# Screening films that contain sulfur for a target electron affinity

This search looks among 16 films that contain sulfur for one with an electron affinity of 3.4 eV, within 0.2 eV. Candidates are calculated one by one with WC in SIESTA. The table below shows the band gap for each candidate. The values come from earlier calculations.

| candidate | crystal structure | film | band gap (eV) |
|---|---|---|---|
| CdZnS2(11-20) | R3m | 8.0 Å | 2.20 |
| CdS(110) | zinc blende | 12.4 Å | 1.64 |
| KAuS(100) | Cmcm | 6.3 Å | 2.12 |
| SnS2(110) | I-42d | 13.6 Å | 1.34 |
| RbKS(111) | – | 9 Å, K at the surface | 2.18 |
| Ge4SnTe4S(11-20) | R3m | 8.4 Å | 0.73 |
| RbNaS(111) | – | 9 Å, Na at the surface | 1.69 |
| Cd3Se2S(10-10) | – | 11 Å, S at the surface | 1.38 |
| SnPbSeS(11-20) | R3m | 6.3 Å | 0.32 |
| Mg2Zn2SeS3(11-20) | P3m1 | 5.9 Å | 2.92 |
| SnS(110) | Pnma | 5.6 Å | 0.87 |
| Rb2S(111) | – | 9 Å, Rb at the surface | 2.17 |
| Cd4PbS5(010) | C2/m | 7.8 Å | 0.82 |
| La3B3S2O7(010) | – | 8 Å, S at the surface | 2.02 |
| Zn2TeS(11-20) | R3m | 6.1 Å | 1.85 |
| PbS(001) | rock salt | 12.0 Å | 1.17 |

Among films that contain sulfur, a larger band gap mostly goes with a smaller electron affinity. This follows from earlier results and guides the search.

First, SnPbSeS(11-20) is calculated. The result is 3.9 eV. The result is above the target. The next choice is Ge4SnTe4S(11-20), with a larger band gap of 0.73 eV. It gives 4.0 eV. This goes against the rule of thumb. Ge4SnTe4S(11-20) moved the result away from the target, so other factors besides the band gap matter. The search continues. Since the value is too high, we move to a larger band gap. The candidate is PbS(001) (1.17 eV), which gives 3.3 eV. The value fits the target within the tolerance. The search ends after three runs.